Search among films that contain tellurium for a given ionisation energy

Question: which of 11 films that contain tellurium has an ionisation energy of 5.832 eV, within 0.040 eV? The ionisation energy is calculated with r2SCAN in GPAW 26.7.0, one candidate at a time. The calculations used structures previously relaxed with PBEsol. The candidates and their band gap, taken from earlier calculations:

\begin{tabular}{lrrr}
\hline
candidate & crystal structure & film & band gap (eV) \\
\hline
Cd4HgTe5(100) & Imm2 & 4.6 Å & 2.2 \\
Cd5HgTe3Se3(010) & Cm & 6.7 Å & 1.6 \\
Zn2Cd2TeSe3(010) & Cm & 6.3 Å & 2.3 \\
Cd2TeSe(110) & – & 9 Å, Se at the surface & 1.6 \\
CdSnTeSe(11-20) & R3m & 4.3 Å & 1.7 \\
Ru2Te3S(010) & – & 13 Å, S at the surface & 0.2 \\
GaInTe2(11-20) & R-3m & 4.2 Å & 0.6 \\
ZnTe(110) & zinc blende & 17.2 Å & 2.2 \\
Cd2TeS(11-20) & P3m1 & 4.3 Å & 2.7 \\
Zn2TeSe(10-10) & – & 7 Å, Se at the surface & 2.4 \\
Os3Te2Se4(001) & – & 9 Å, Te at the surface & 0.3 \\
\hline
\end{tabular}

In earlier results for films that contain tellurium, band gap and ionisation energy mostly rise together, with a larger band gap corresponding to a higher ionisation energy. Candidates are chosen accordingly. First, Cd4HgTe5(100) is calculated, giving 5.488 eV. The result is too low. Cd2TeS(11-20), with a larger band gap of 2.7 eV, follows and gives 5.987 eV. From the last two results, a linear estimate places the target at a band gap of about 2.5 eV. The candidate nearest to this is Zn2TeSe(10-10), with a band gap of 2.4 eV. It gives 5.930 eV. Too high. Moving to a smaller band gap, Zn2Cd2TeSe3(010) (2.3 eV) is calculated next and gives 5.843 eV. With a deviation from 5.832 eV inside the tolerance, this crystal is the one sought.